For V2MoO8 (Cmm2), the strain along [010] under uniaxial stress is adjusted until the band gap comes to 1.375 eV, within 0.005 eV. The band gap is calculated with r2SCAN in the unnamed plane-wave code. Runs are available only at -2.25, -1.5, -0.75 and 0 %.

The search starts at 0 %. The result is 1.267 eV.

The starting setting was the most extreme one available. Its value fell short of the target. Settings on the far side do not exist, so the search moved the other way. With -1.5 %, the value is 1.332 eV.

A straight line through the last two runs reaches the target at about -2.49 %. The nearest available setting is -2.25 %. It gives 1.373 eV.

This is within the tolerance of the target, so the search stops.